# A crystal with a chosen effective electron mass among crystals that contain phosphorus

Among 11 crystals that contain phosphorus, one with an effective electron mass of 0.673 mₑ is sought. The tolerance is 0.080 mₑ. Candidates are calculated one after the other with PBE in CP2K 2026.2. Each candidate already has a calculated band gap. The values are as follows.

```
candidate      structure  band gap (eV)
Zn3P2O8             C2/c          3.395
BaCaYPO6           F-43m          4.332
CsAu3PCl            P3m1          0.536
TaSbP4O10             Pc          1.618
BaCa2AsP            P4mm          1.633
Ga2BP3                Cc          1.155
Al3GaSb2P2         P-4m2          0.798
AuAsP2O7              C2          2.006
ZrCoP       half-Heusler          1.271
Al2In3As4P            Cm          0.459
Y4PClO4             P2/m          1.344
```

Earlier results cover crystals that contain phosphorus. In them, a larger effective electron mass usually accompanies a larger band gap. That trend guides which candidate comes next.

1. The first candidate is Al2In3As4P. Its effective electron mass comes out at 0.040 mₑ.
2. This lies below the target. The search moves to a larger band gap. The candidate is Y4PClO4 (1.344 eV), and it gives 0.714 mₑ.

This crystal is the one sought. The search ends.